Which of these 9 crystals that contain barium has a minimum direct gap of 4.96 eV, within 0.20 eV? Each candidate is calculated in turn, with HSE06 in VASP. The crystal structures were relaxed beforehand with a different method, r2SCAN.

The table gives the mean atomic mass, known for all candidates.

```
candidate  structure  mean atomic mass (u)
Ba3SeS2        P-3m1                 92.51
BaMg2Bi2       P-3m1                120.78
BaZr2PbO6       Pmm2                 62.30
BaSrBi2O6         Cm                 73.89
Ba2In2O5        Ima2                 64.92
BaSn2PbO6       Pmm2                 67.79
Ba2ScBiO6     P4/mmm                 62.46
BaSrZr2O6     P4/mmm                 50.34
BaPbPBr         Pmm2                113.85
```

In crystals that contain barium, the minimum direct gap is mostly smaller where the mean atomic mass is higher. Earlier results show this, and we use it to choose.

Start with BaSn2PbO6. Result: 3.30 eV. Too low. Next comes a crystal with a lower mean atomic mass, BaSrZr2O6 (50.34 u). Result: 5.12 eV. That is close enough to 4.96 eV. This crystal is the answer.